# InP (zinc blende): setting density by pressure

This search looks for the pressure at which the density of InP (zinc blende) comes to 5.87 g/cm³, to within 0.06 g/cm³. LDA calculations, run in the unnamed code. The grid of settings is fixed at -2, -1, 0, 0.9, 2.1, 4.5, 9, 15, 22.5 and 30 GPa, so every run has to use one of these.

The first calculation, at 0 GPa, returns 4.89 g/cm³. As pressure raises the density, a value that is too low calls for a step toward 9 GPa. That run gives 5.41 g/cm³.

Straight-line estimate: 16.96 GPa. Next run at 15 GPa, the nearest available, returns 5.68 g/cm³. Drawing a line through the last two results gives about 19.22 GPa. At 22.5 GPa the result is 5.98 g/cm³. Between 15 GPa and 22.5 GPa there is no further setting, and neither hits 5.87 g/cm³ within tolerance. Best result: 22.5 GPa, at 5.98 g/cm³. Interpolating linearly between the two gives about 19.75 GPa for the target.

Runs so far, in the order they were carried out:

```
pressure (GPa)	density (g/cm³)
0	4.89
9	5.41
15	5.68
22.5	5.98
```